The aim was to find which of 10 crystals of three elements has a minimum direct gap of 2.287 eV, within 0.100 eV. Candidates were calculated one after another using PBEsol in SIESTA. The crystal structures had been relaxed beforehand with a different method, HSE06.

The mean atomic mass of each candidate is already known and is listed below.

```
candidate         mean atomic mass (u)
TiZnO3 (R-3)                     32.25
AlAgSe2 (I-42d)                  73.20
MgSiO3 (Cmcm)                    20.08
Sc5GaN6 (C2/m)                   31.55
YVO4 (I4_1/amd)                  33.97
CaTiO3 (I4/mcm)                  27.19
Pb5Te3Se2 (R-3m)                157.67
NbTlO4 (P2/c)                    60.21
Li3TaO4 (I-43m)                  33.22
Si3Ge3N8 (C2)                    29.59
```

Among crystals of three elements, a higher mean atomic mass mostly goes with a smaller minimum direct gap, according to earlier results. We use this to guide the search.

AlAgSe2 was calculated first and gave a minimum direct gap of 1.356 eV.

With the result below the target, we turned to YVO4, whose mean atomic mass of 33.97 u is lower. It yielded 2.960 eV.

Drawing a straight line through the last two results gives a mean atomic mass of about 50.43 u for the target. We chose NbTlO4, at 60.21 u, and obtained 2.321 eV.

It is therefore the crystal that was looked for. The search required three runs.